The question is which of 10 crystals that contain titanium has a formation energy of -0.732 eV/atom, within 0.050 eV/atom. The formation energy is calculated with rMS-RPBEl in VASP, one candidate at a time. The table below lists the mean nearest-neighbour distance of each candidate, as known from earlier calculations.

| candidate | structure | mean nearest-neighbour distance (Å) |
|---|---|---|
| TiAlAg2 | P4/mmm | 2.76 |
| Zr2HfTiS8 | C222 | 2.48 |
| TiS2 | Pca2_1 | 2.40 |
| Sc2TiN3 | P-3m1 | 2.20 |
| Ti3Mo2 | R-3m | 2.65 |
| Ti3Co4Ag | R-3m | 2.46 |
| Mg2TiGeSe6 | R3 | 2.59 |
| Ti2N | P-31m | 2.10 |
| Ti2C | Fd-3m | 2.11 |
| TiIrWMo | F-43m | 2.70 |

Going by earlier results for crystals that contain titanium, those with a larger mean nearest-neighbour distance mostly have a higher formation energy. This guides which one to try.

I began with Sc2TiN3 and got a formation energy of -1.748 eV/atom. Too low. Moving to a larger mean nearest-neighbour distance, the next candidate is Ti3Mo2 at 2.65 Å, giving -0.102 eV/atom. Based on a straight line through the previous two results, a mean nearest-neighbour distance of about 2.48 Å should do it. That makes Zr2HfTiS8 (2.48 Å) the best choice left, and it gives -1.306 eV/atom. From a linear estimate, the target should be near a mean nearest-neighbour distance of 2.56 Å. Among the remaining crystals, Mg2TiGeSe6 (2.59 Å) is closest and gives -0.752 eV/atom. Close enough: this is the crystal that was wanted.